At which biaxial strain in the (001) plane does the density of Ti2N (I4_1/amd) come to 4.954 g/cm³, within 0.010 g/cm³? This is answered with PBEsol in Quantum ESPRESSO 7.5. Values can be obtained at -2.4, -1.6, -0.8 and 0 %, but not in between.

Starting at 0 %, the value is 4.926 g/cm³.

So far the value is too low. It is known that stretching a crystal usually lowers its density. The search therefore moves to -0.8 %, which gives 4.984 g/cm³.

The settings -0.8 % and 0 % are neighbours. The target of 4.954 g/cm³ lies between their results. Neither result is within the tolerance. The closest is 0 %, with 4.926 g/cm³. A straight line between the two results reaches the target at about -0.39 %.